## Screening crystals of space group P2_1 that contain germanium by density

Among 10 crystals of space group P2_1 that contain germanium, we seek one whose density is 7.2 g/cm³ within 0.2 g/cm³, calculating candidates one by one with SevenNet-0 in SevenNet. Each candidate's mean atomic mass is known from the outset and appears in the table that follows.

\begin{tabular}{lr}
\hline
candidate & mean atomic mass (u) \\
\hline
Ru2SiGe & 75.7 \\
Re2SiGe & 118.3 \\
Mg2SiGeN4 & 25.7 \\
NiRuGe2 & 76.3 \\
FeNiSiGe & 53.8 \\
TiGeN2O & 32.9 \\
Ni2SiGe & 54.5 \\
HfGeO4 & 52.5 \\
SiGeN2O & 28.9 \\
GeSnO4 & 42.6 \\
\hline
\end{tabular}

Earlier results for crystals of space group P2_1 that contain germanium show that those with a higher mean atomic mass mostly have a higher density, and this guides the choice of candidate.

The calculation for Ru2SiGe, the first candidate, yields 8.9 g/cm³. Being too high, the result points towards a lower mean atomic mass. The choice falls on FeNiSiGe (53.8 u), which gives 7.5 g/cm³. Of the candidates not yet calculated, HfGeO4, with a mean atomic mass of 52.5 u, lies nearest to the linear estimate of 49.1 u. It gives 3.4 g/cm³. Taken together, the results so far and the rule that guided the search require the sought crystal to have a mean atomic mass between 52.5 u and 53.8 u, yet none of the candidates still untried falls within that interval. The closest result, 7.5 g/cm³, was that of FeNiSiGe.